Which of the crystals of space group Pmc2_1 that contain selenium has the wanted formation energy?

Which of 8 crystals of space group Pmc2_1 that contain selenium has a formation energy of -0.43 eV/atom, within 0.02 eV/atom? We calculate the formation energy with PBE+D3(BJ) in VASP, one candidate at a time.

The table below gives the volume per atom for each candidate, taken from earlier calculations.

```
candidate  volume per atom (Å³)
BiSbSe2I2                31.330
Sn2SeS3                  23.442
Mo2TeSe3                 20.898
W2SeS3                   18.047
Mo2SeS3                  17.897
Sb4Se3S3                 24.651
Sb2SeSI2                 29.819
WMoTeSe3                 20.987
```

The choice is guided by earlier results for crystals of space group Pmc2_1 that contain selenium, in which a larger volume per atom mostly goes with a higher formation energy.

We start with Sb4Se3S3, which gives -0.32 eV/atom. This is too high, so we move to a crystal with a smaller volume per atom: WMoTeSe3, with 20.987 Å³. It gives -0.49 eV/atom. From a straight line through the two most recent results, the target corresponds to a volume per atom of about 22.280 Å³. The closest remaining crystal is Sn2SeS3 (23.442 Å³), with a result of -0.48 eV/atom. After three runs, we stop the search without having found the crystal we were looking for. The rule we followed, together with the values obtained so far, places the wanted volume per atom between 23.442 Å³ and 24.651 Å³. No candidate left on the list lies in that interval. The nearest value we obtained was -0.48 eV/atom, for Sn2SeS3.